# Selecting one of the films that contain sulfur by its ionisation energy

The search looks among 14 films that contain sulfur for one with an ionisation energy of 5.95 eV, to within 0.08 eV. Candidates are calculated one after the other with PBEsol in the unnamed code.

The table below lists the band gap of every candidate, taken from earlier calculations.

\begin{tabular}{lrrr}
\hline
candidate & crystal structure & film & band gap (eV) \\
\hline
Mg2AlAgS4(100) & I-42m & 11.3 Å & 1.61 \\
KNa2SbS4(001) & I-42m & 3.9 Å & 2.39 \\
ZnHgSeS(11-20) & R3m & 12.2 Å & 0.93 \\
Zn5Se2S3(100) & C2 & 13.0 Å & 1.38 \\
Mg2Zn3S5(11-20) & R3m & 3.9 Å & 3.09 \\
GaInS3(11-20) & R3c & 6.4 Å & 1.31 \\
MgCdS2(11-20) & P3m1 & 12.2 Å & 2.28 \\
Ag2SnSeS2(100) & Cmc2\_1 & 18.3 Å & 0.52 \\
CuBiS2(100) & Pnma & 9.2 Å & 0.36 \\
K2HfSb2S6(10-10) & P-3 & 17.6 Å & 1.57 \\
AlAgHg2S4(100) & I-42m & 14.4 Å & 1.06 \\
WPbS4(001) & I4\_1/a & 11.6 Å & 0.87 \\
Cd5SeS4(11-20) & R3m & 4.2 Å & 2.04 \\
SrSnS3(010) & Pnma & 5.8 Å & 1.58 \\
\hline
\end{tabular}

The choice is guided by a trend seen in earlier results for films that contain sulfur: those with a larger band gap mostly show a higher ionisation energy.

First, CuBiS2(100) is calculated. Its ionisation energy is 4.37 eV. The value falls short of the target. Next is MgCdS2(11-20), which has a larger band gap (2.28 eV), and it gives 6.28 eV. By a linear estimate from the last two results, the target lies near a band gap of 1.95 eV. The closest remaining candidate is Cd5SeS4(11-20) (2.04 eV), which gives 5.91 eV. That matches the target of 5.95 eV, and the search stops with this crystal.